For CuI (wurtzite), the strain along [0001] under uniaxial stress is sought at which the mean nearest-neighbour distance equals 2.6388 Å within 0.0007 Å. All runs use PBE in VASP 6.6.1. The data cover the settings -0.8, 0, +0.8 and +1.6 % and no others.

The first run, at 0 %, gives 2.6314 Å.

At this point the value is too low. From physics, stretching a crystal usually moves its atoms apart, so +1.6 % comes next, with a result of 2.6387 Å.

With that, the result lies within the tolerance, and the search stops after two runs.